Matching a wanted elastic constant C12 within a set of crystals with the cubic perovskite structure

We look for an elastic constant C12 of 84.1 GPa, within 5.0 GPa, among 12 crystals with the cubic perovskite structure. Each candidate is calculated separately. The method is CHGNet 0.3.0, the program the chgnet package. Earlier calculations give the mean nearest-neighbour distance of each candidate. The table below lists them.

| candidate | mean nearest-neighbour distance (Å) |
|---|---|
| CsSnF3 | 2.5801 |
| MgCrO3 | 2.0378 |
| SrRuO3 | 2.1566 |
| BaSnO3 | 2.2673 |
| SrZrO3 | 2.2728 |
| BaMoO3 | 2.2497 |
| BaIrO3 | 2.2115 |
| CsGeCl3 | 2.8989 |
| HfPbO3 | 2.2490 |
| BaTaO3 | 2.2372 |
| CaSnO3 | 2.2018 |
| CsGeBr3 | 3.0320 |

For crystals with the cubic perovskite structure, earlier results link mean nearest-neighbour distance and elastic constant C12. Where the mean nearest-neighbour distance is larger, the elastic constant C12 is mostly lower. This helps us pick candidates.

First we calculate CsGeCl3. Its elastic constant C12 is 16.5 GPa. This is too low. So we pick a crystal with a smaller mean nearest-neighbour distance: CsSnF3, with 2.5801 Å. It gives 14.2 GPa. The rule of thumb did not work for CsSnF3. Its result lies further from the target. The mean nearest-neighbour distance is only part of the story. We go on. Since that's too low, we look for a smaller mean nearest-neighbour distance. For SrRuO3 the mean nearest-neighbour distance is 2.1566 Å, and the result is 121.3 GPa. The straight line through the last two results reaches the target at a mean nearest-neighbour distance of about 2.3037 Å, and SrZrO3 (2.2728 Å) is closest among those left. It gives 81.2 GPa. So this is the crystal we were looking for.